# Finding the strain along [111] under uniaxial stress that gives InP (zinc blende) a chosen transverse strain

Our target is a transverse strain of 0.3 % for InP (zinc blende), with a tolerance of 0.1 %. The setting we vary is the strain along [111] under uniaxial stress, and each run uses PET-OMat-S+D3(BJ) in UPET 0.3.1. Only the settings -2, -1, +1 and +2 % can be used for runs.

The search begins with a run at -2 %, which gives 0.5 %. So far the result is too high, and a crystal that is stretched in one direction usually shrinks across it. The search therefore moves to +1 %, on the side that corrects this, and obtains -0.2 %.

From a straight line through the last two points, the target should lie near -1.1 %. The nearest setting we can use is -1 %, and it gives 0.2 %. This meets the target within the tolerance, and the search is complete after three runs.